Biaxial strain in the (11-20) plane required for a target strain normal to the plane in Ba3SrSi8 (R32)

Target: a strain normal to the plane of 1.2 % for Ba3SrSi8 (R32), within 0.1 %. Variable: biaxial strain in the (11-20) plane. Method: PET-OMat-S in UPET 0.3.1. The available settings are limited to -1.6, -0.8, +0.8 and +1.6 %.

The first run, at -0.8 %, gives 0.6 %. A crystal that is stretched in a plane usually gets thinner across it. With the value too low, the next run uses -1.6 % and gives 1.3 %. The target is 1.2 %, and this result is within tolerance. The search ends after two runs.